## Target maximum zone-centre phonon frequency without LO shift of CaF2 (fluorite): search over pressure

Sought: the pressure at which CaF2 (fluorite) has a maximum zone-centre phonon frequency without LO shift of 329.4 cm⁻¹, within 6.0 cm⁻¹. Calculated with PBEsol in VASP. The settings open to calculation are 0, 5, 10 and 20 GPa, and no others.

The search starts at 0 GPa, with a result of 319.5 cm⁻¹. Because the first run, at the end of the range, already came out too low, the search moves to the remaining side and continues with 10 GPa: 371.8 cm⁻¹.

Between 0 GPa and 10 GPa the target is crossed. The run at 5 GPa gives 347.7 cm⁻¹. The search ends without a match. The results for 0 GPa and 5 GPa, which are neighbours, bracket 329.4 cm⁻¹, yet both fall outside the tolerance. The closest is 0 GPa at 319.5 cm⁻¹, and linear interpolation puts the target near 1.8 GPa.